We sought the biaxial strain in the (100) plane at which the strain normal to the plane of Ga2Cd3SnO8 (Cm) reaches 0.991 % to within 0.200 %, using PBE calculations in VASP 6.6.1. Runs are available at -2, -1, +1 and +2 % and at no other settings.

At +1 %, the initial run gave a value of −0.929 %. The current result was too low, and given that a crystal that is stretched in a plane usually gets thinner across it, the appropriate next setting was −2 %. This run returned 1.850 %. The last two results, joined by a straight line, point to about −1.1 %. A calculation at the nearest available setting, −1 %, gave 0.925 %. The result is within the tolerance, and no further runs were needed. In total the search took three runs.